Finding the share of Te replaced by S that gives Ga2TeSe (single layer) a chosen band gap

The aim is a band gap of 2.67 eV for Ga2TeSe (single layer), within 0.02 eV, and the setting to vary is the share of Te replaced by S. Each run is an r2SCAN calculation in GPAW 26.7.0. The runs I have available cover 0, 33.3, 66.7 and 100 % and nothing in between.

At 33.3 % I obtain 2.32 eV. So far the result is too low, but one point alone does not show the direction. At 66.7 % I obtain 2.60 eV.

The last step went the right way but not far enough, so I go on to 100 %. This gives 2.66 eV. That is within the tolerance, so I stop here.